A target work function among films that contain carbon

We look for a crystal with a work function of 3.31 eV, give or take 0.08 eV, among 11 films that contain carbon. Each candidate is calculated in turn with LDA in SIESTA. From earlier calculations, the mean nearest-neighbour distance of each candidate is already known. The values are listed below.

| candidate | crystal structure | film | mean nearest-neighbour distance (Å) |
|---|---|---|---|
| NbVC(11-20) | P3m1 | 7.6 Å | 2.008 |
| GeSn2C(11-20) | P3m1 | 5.9 Å | 2.182 |
| Zr9Si4C2(100) | – | 11 Å, C at the surface | 2.396 |
| HfTaC2(110) | P4/mmm | 6.8 Å | 2.190 |
| NbC(110) | zinc blende | 3.4 Å | 2.005 |
| Si3C(11-20) | P3m1 | 10.1 Å | 1.995 |
| Ta2NbCN2(10-10) | – | 9 Å, C at the surface | 2.042 |
| SiC(10-10) | NiAs type | 12.4 Å | 1.993 |
| Hf4CN(100) | Cmmm | 7.6 Å | 2.195 |
| TaC(001) | rock salt | 17.9 Å | 2.172 |
| Zr3CN2(001) | Immm | 9.9 Å | 2.211 |

In films that contain carbon, as earlier results show, the work function mostly decreases as the mean nearest-neighbour distance becomes larger. This served as our guide in the search.

Our first candidate, GeSn2C(11-20), gives a work function of 4.25 eV. Too high, so we move to a larger mean nearest-neighbour distance. The candidate Zr3CN2(001) has 2.211 Å and gives 2.55 eV. A straight-line estimate through the latest two results gives a mean nearest-neighbour distance of about 2.198 Å. Of the candidates not yet calculated, Hf4CN(100) lies nearest, at 2.195 Å, and yields 3.33 eV. This is within the tolerance of the target value, so this crystal is the one we wanted and no further candidates need to be checked.